### Search among crystals of space group Immm for a target shear modulus

Among 8 crystals of space group Immm, a crystal with a shear modulus of 44 GPa, within 3 GPa, is sought. Calculations with PBE in SIESTA are carried out for one candidate after another.

Listed below, for each candidate, is the volume per atom as obtained in earlier calculations.

\begin{tabular}{lr}
\hline
candidate & volume per atom (Å³) \\
\hline
K2MgO2 & 18.86 \\
Sc2BiN3 & 13.55 \\
SiSn3O8 & 11.63 \\
Y2InN3 & 14.37 \\
YIn2N3 & 13.85 \\
YSc2N3 & 12.67 \\
NiIr2Si6 & 15.00 \\
Sc2InN3 & 12.13 \\
\hline
\end{tabular}

For crystals of space group Immm, earlier results indicate that the shear modulus mostly falls as the volume per atom rises. Candidates were therefore chosen on this basis. SiSn3O8 is calculated first. A shear modulus of 72 GPa is obtained. With the result too high, Sc2BiN3 is taken next, as its volume per atom of 13.55 Å³ is larger. It gives 100 GPa. With Sc2BiN3, the search moves away from the target, contrary to the rule of thumb. The volume per atom is therefore not decisive on its own. The search is continued. A crystal with a larger volume per atom is required, as the last value is too high. NiIr2Si6, whose volume per atom is 15.00 Å³, yields 46 GPa. The target of 44 GPa is matched within the tolerance by this crystal, and the search was closed after three runs.